**Choice of biaxial strain in the (11-20) plane for a required minimum direct gap in ZnCd5Te6 (P3m1)**

For ZnCd5Te6 (P3m1), which biaxial strain in the (11-20) plane gives a minimum direct gap of 0.47 eV within 0.01 eV? Calculations with PBEsol in CP2K 2026.2 answer this. Structures were not relaxed in these runs. They had been relaxed earlier with LDA. Results can be obtained only for 0, +0.75, +1.5 and +2.25 %.

The first run is at 0 %. It gives 0.69 eV.

The first run used a setting at the end of the range. Its result was too high. Only settings on one side remain. The next run uses +0.75 %. It gives 0.62 eV.

The last two points, joined by a straight line, hit the target near +2.36 %. Next run: +2.25 %. Result: 0.46 eV.

The result is close enough to 0.47 eV. The search ends here, after three runs.